Setting the volume per atom of GaIn4CuS8 (F-43m) by adjusting the biaxial strain in the (111) plane

Question: at which biaxial strain in the (111) plane does the volume per atom of GaIn4CuS8 (F-43m) reach 20.3 Å³, within 0.1 Å³? Calculations with PET-OMAD-S in UPET answer it. We can run at -2, -1, 0, +1 and +2 % only.

The search starts at 0 %, which gives 20.9 Å³. The value so far is too high. Since stretching a crystal usually gives it more volume, the next run uses −1 %, which gives 20.6 Å³.

A straight line through the last two runs reaches the target at about −2.0 %. The nearest available setting, −2 %, gives 20.3 Å³. The target, 20.3 Å³, is reached within tolerance, so the search ends here after three runs.